**Screening crystals that contain gallium for a given minimum direct gap**

Which of 11 crystals that contain gallium has a minimum direct gap of 1.24 eV, within 0.10 eV? To answer this, candidates are calculated one after another using HSE06@PBE in GPAW 26.7.0. Each structure had already been relaxed with PBEsol, and these calculations were performed on the resulting geometries.

Each candidate's mean atomic mass is known beforehand and is given in the table below.

| candidate | structure | mean atomic mass (u) |
|---|---|---|
| YAlGaN3 | Imm2 | 37.94 |
| AlGaInAs3 | C222_1 | 72.72 |
| Al2GaIn3N6 | P31m | 46.02 |
| Ga5AsP4 | Cm | 54.74 |
| LuAl2GaO6 | C2/m | 39.47 |
| Al2GaInN4 | I-4 | 36.82 |
| YGa7P8 | P3m1 | 51.55 |
| YAl2GaN4 | P-42m | 33.58 |
| AlGa7P8 | P3m1 | 47.68 |
| GaIn5P6 | P3m1 | 69.14 |
| GaAl3N4 | P-4m2 | 25.84 |

For crystals that contain gallium, previous results indicate that the minimum direct gap is mostly smaller where the mean atomic mass is higher, and the search makes use of this.

1. A first calculation, for YGa7P8, returns 1.92 eV.
2. The result lies above the target. The next choice, Ga5AsP4, has a higher mean atomic mass of 54.74 u and gives 2.43 eV.
3. With Ga5AsP4 the value drifted away from the target instead of approaching it. This indicates that the mean atomic mass is not the whole story, and the search continues. With the value above the target, a candidate with a higher mean atomic mass is needed, and GaIn5P6 (69.14 u) gives 1.22 eV.

This crystal is therefore the one being looked for.